Crystals that contain arsenic screened by mean nearest-neighbour distance

Here the question is which of 10 crystals that contain arsenic reaches a mean nearest-neighbour distance of 2.6250 Å, give or take 0.0200 Å. The mean nearest-neighbour distance is computed for one candidate at a time, with PBE in VASP.

The following table lists the candidates together with their known mean atomic mass.

| candidate | mean atomic mass (u) |
|---|---|
| CoCuAs2P2 (P-1) | 55.7 |
| TiSnAs2Te2 (Imm2) | 95.3 |
| Cu2As (P4/nmm) | 67.3 |
| Ga5InSb3As2P (Cm) | 84.1 |
| In3As2N (Immm) | 84.7 |
| Ag2As2TeSe2S3 (Cm) | 74.7 |
| GaInAs2 (Pmc2_1) | 83.6 |
| NaHg4As3 (P4/mmm) | 131.3 |
| In4CdAs4S (R3m) | 90.3 |
| InBAs2 (P3m1) | 68.9 |

We can use a trend from earlier results for crystals that contain arsenic: those with a higher mean atomic mass mostly show a larger mean nearest-neighbour distance. NaHg4As3 is the first candidate. Its result is 2.8206 Å. The result is too high. Going to a lower mean atomic mass leads us to TiSnAs2Te2 (mean atomic mass 95.3 u), with a result of 2.8165 Å. The value is too high. Ag2As2TeSe2S3, whose mean atomic mass is lower at 74.7 u, comes next and gives 2.4247 Å. A linear estimate from the last two results places the target near a mean atomic mass of 85.2 u. The nearest remaining candidate is In3As2N (84.7 u), which yields 2.5716 Å. We next take In4CdAs4S, whose mean atomic mass of 90.3 u is closest to the linear estimate of 88.3 u from the last two results. It gives 2.6340 Å. After five runs, In4CdAs4S gives 2.6340 Å, which meets the target of 2.6250 Å.